At which thickness of a film with (100) faces does the minimum direct gap of Al2In2S5O (C2) come to 1.041 eV, within 0.007 eV? Calculations with PBEsol, carried out in the unnamed code, are used to answer this. Runs are possible at 4.5, 9.1, 13.6 and 18.1 Å, and at no intermediate or other setting.

At 18.1 Å, the first calculation yields 0.890 eV. The first run, at the extreme setting, gave a value that was too low, which leaves only one direction open. The run at 13.6 Å comes next and yields 0.937 eV. The result moved toward the target without reaching it, so 4.5 Å, further on, is tried next. The result is 1.038 eV. This is within the tolerance, and the search ends here.